**Finding the biaxial strain in the (0001) plane that gives Al2In3As5 (R3m) the wanted volume per atom**

I want to know at which biaxial strain in the (0001) plane the volume per atom of Al2In3As5 (R3m) comes to 25.775 Å³, within 0.060 Å³. To find out, I run r2SCAN calculations in the unnamed plane-wave code. For this question, I am limited to -1, 0, +1 and +2 %.

I begin at +2 %, which gives 26.930 Å³.

My result is too high at this point. Since stretching a crystal usually gives it more volume, the next setting should be +1 %. It gives 26.542 Å³.

Fitting a straight line through the two latest runs, I estimate -1.0 %. At -1 %, the closest setting available, the value is 25.779 Å³.

With this I have reached 25.775 Å³ within the tolerance, after three runs in all.